The aim is to find, among 10 crystals of space group Pm-3m, one whose density is 4.987 g/cm³ within 0.200 g/cm³. Candidates are done one at a time, with SevenNet-0 in SevenNet 0.13.0.

The mean atomic mass of each candidate is already known:

<table>
<tr><th>candidate</th><th>mean atomic mass (u)</th></tr>
<tr><td>GeSn3Te4</td><td>117.39</td></tr>
<tr><td>CdCo3N</td><td>60.64</td></tr>
<tr><td>Li3IrN</td><td>45.41</td></tr>
<tr><td>CeB6</td><td>29.28</td></tr>
<tr><td>Sr3MgO4</td><td>43.90</td></tr>
<tr><td>Pd3PtSi8</td><td>61.59</td></tr>
<tr><td>Hf4C3N</td><td>95.50</td></tr>
<tr><td>Hf3AlC</td><td>114.89</td></tr>
<tr><td>Eu3GaO</td><td>108.32</td></tr>
<tr><td>Ti4C3N</td><td>30.19</td></tr>
</table>

In crystals of space group Pm-3m, mean atomic mass and density mostly rise together, according to earlier results. So a higher mean atomic mass points to a higher density. This guides the choice. First comes Eu3GaO, with a density of 7.350 g/cm³. Since this exceeds the target, the search moves to a lower mean atomic mass. CdCo3N has 60.64 u and gives 8.829 g/cm³. The result for CdCo3N moved away from the target, against the rule of thumb. So the mean atomic mass is not all that counts. The search goes on. Since the value is too high, the next candidate should have a lower mean atomic mass. For CeB6 (29.28 u), the result is 4.873 g/cm³. This crystal is the one sought. No further candidates need checking.